Among 10 crystals that contain titanium, a crystal with a density of states near the Fermi level of 0.582 states/eV per atom is sought, with a tolerance of 0.010 states/eV per atom. Each candidate is calculated in turn, using PBEsol in VASP. The table below lists the mean nearest-neighbour distance for each candidate. The values come from earlier calculations.

```json
[
  {"candidate": "TiNbPb2O6 (Amm2)", "mean nearest-neighbour distance (Å)": 2.09},
  {"candidate": "Hf3Ti2N5 (Immm)", "mean nearest-neighbour distance (Å)": 2.16},
  {"candidate": "ScTi3O4 (Cmmm)", "mean nearest-neighbour distance (Å)": 2.13},
  {"candidate": "YTiO3 (cubic perovskite)", "mean nearest-neighbour distance (Å)": 2.08},
  {"candidate": "TiNbBr2N2 (P-6m2)", "mean nearest-neighbour distance (Å)": 2.16},
  {"candidate": "Ti3Ta3C4 (P3m1)", "mean nearest-neighbour distance (Å)": 2.12},
  {"candidate": "TiAl3 (Cu3Au type)", "mean nearest-neighbour distance (Å)": 2.79},
  {"candidate": "Ti2SiGe3 (P3m1)", "mean nearest-neighbour distance (Å)": 2.28},
  {"candidate": "HfTiTa2Si4 (R3m)", "mean nearest-neighbour distance (Å)": 2.55},
  {"candidate": "TiNbMo2 (Heusler)", "mean nearest-neighbour distance (Å)": 2.74}
]
```

Earlier results for crystals that contain titanium show that those with a larger mean nearest-neighbour distance mostly have a higher density of states near the Fermi level. This guides the choice of candidates.

The first candidate, Ti2SiGe3, gives 0.513 states/eV per atom. Being below the target, this calls for a candidate with a larger mean nearest-neighbour distance. HfTiTa2Si4, at 2.55 Å, gives 0.590 states/eV per atom. The target was 0.582 states/eV per atom, and this result lies within the tolerance. This crystal is therefore the one that was sought.